## Searching crystals of space group R3m that contain selenium for a target Young's modulus

Find one of 10 crystals of space group R3m that contain selenium whose Young's modulus is 59.28 GPa, within 1.00 GPa. You compute the candidates one after another using PET-MAD-S 1.6 in UPET.

The table below lists the formation energy of each candidate, taken from earlier calculations.

```
candidate	formation energy (eV/atom)
Zn5Te2Se2S	-0.75
Zn3Cd5SeS7	-0.86
Hg5Te2Se2S	-0.21
InCuSe2	-0.51
Zn5TeSe2S2	-0.83
MgZn3HgSe5	-0.84
Zn5Te3Se2	-0.68
Cd5Te2Se2S	-0.67
MgPbSeS	-1.09
Sn4Se7S	-0.43
```

For crystals of space group R3m that contain selenium, previous calculations show that formation energy and Young's modulus mostly move in opposite directions. A higher formation energy thus points to a lower Young's modulus, and we choose accordingly.

The search begins with InCuSe2. The calculation yields a Young's modulus of 52.59 GPa. That is too low, so the next candidate has a lower formation energy: Cd5Te2Se2S, with -0.67 eV/atom. It gives 41.18 GPa. With Cd5Te2Se2S, the value moves the wrong way. The formation energy does not tell the whole story, so you keep searching. Since the value falls short of the target, MgZn3HgSe5 comes next, with a lower formation energy of -0.84 eV/atom. It gives 59.19 GPa. The value is close enough to 59.28 GPa, so this crystal is the answer.